## Density across crystals that contain tungsten: finding a suitable candidate

Using LDA in SIESTA, we calculate the density of 12 crystals that contain tungsten one by one until we find a value within 0.400 g/cm³ of 17.780 g/cm³. The table below gives the known mean atomic mass of each candidate.

```
candidate   structure  mean atomic mass (u)
WMoO6            Imma                  47.0
WMoTe2S2         P3m1                  99.9
Ta2RuW         P4/mmm                 161.7
TaW              Cmmm                 182.4
NbW2MoSe8        Pmm2                  99.0
WMo3Te7S           Pm                 116.4
Hf2TaWC4         C2/m                  96.2
Nb2WMo2          C2/m                 112.3
WMo3Te8          Pmm2                 124.4
PdWTe4          P-3m1                 133.4
W3MoS8            R3m                  75.3
AgW3       Cu3Au type                 164.8
```

We rely on a trend seen earlier for crystals that contain tungsten: where the mean atomic mass is higher, the density is mostly higher as well. This helps decide which candidate comes next. Starting with TaW, we obtain 18.801 g/cm³. To bring the value down toward the target, we try a lower mean atomic mass. AgW3, at 164.8 u, gives 17.855 g/cm³. That meets the requirement, and this crystal is the one the search was after. The search took two runs.